Searching among tellurium-doped crystals that contain arsenic for a chosen substitution energy

The question is which of 11 tellurium-doped crystals that contain arsenic has a substitution energy within 0.06 eV of -1.62 eV. Calculations with PBEsol in the unnamed plane-wave code are made for one candidate after another.

For each candidate, the distance to the site's neighbours is available from earlier calculations. The table that follows gives these values.

\begin{tabular}{lrrr}
\hline
candidate & crystal structure & defect & mean distance to neighbours (Å) \\
\hline
AlGa2As3 & Imm2 & Te-doped, +0.75\% biaxial strain in the (001) plane, cell of 30 atoms & 2.69 \\
Ba2Mn3As2O2 & I-4m2 & Te-doped, cell of 36 atoms & 2.63 \\
Ag3AsS4 & Pmn2\_1 & Te-doped, cell of 32 atoms & 2.70 \\
Ga2InSb2As & P3m1 & Te-doped, cell of 24 atoms & 2.82 \\
Zn2Si2As3P & C2 & Te-doped, cell of 32 atoms & 2.62 \\
Cu3AsSe4 & I-42m & Te-doped, cell of 32 atoms & 2.54 \\
YAlAsP & Pmm2 & Te-doped, cell of 32 atoms & 2.87 \\
La6Bi3SbAs2 & C2/m & Te-doped, cell of 36 atoms & 3.28 \\
Mg2Si2AsP3 & C2 & Te-doped, cell of 64 atoms & 2.71 \\
V3As2Se3 & P-62m & Te-doped, cell of 24 atoms & 2.83 \\
InAs & rock salt & Te-doped, cell of 32 atoms & 2.96 \\
\hline
\end{tabular}

Earlier results for tellurium-doped crystals that contain arsenic point to a relation between distance to the site's neighbours and substitution energy. A larger distance to the site's neighbours mostly comes with a lower substitution energy. The search is guided by this relation.

The first candidate, Te-doped YAlAsP, gives 0.14 eV.

Since the result is too high, Te-doped La6Bi3SbAs2 is chosen next for its larger distance to the site's neighbours of 3.28 Å. It yields -1.60 eV.

With this result, the target of -1.62 eV is met within the tolerance. The crystal sought has thus been found.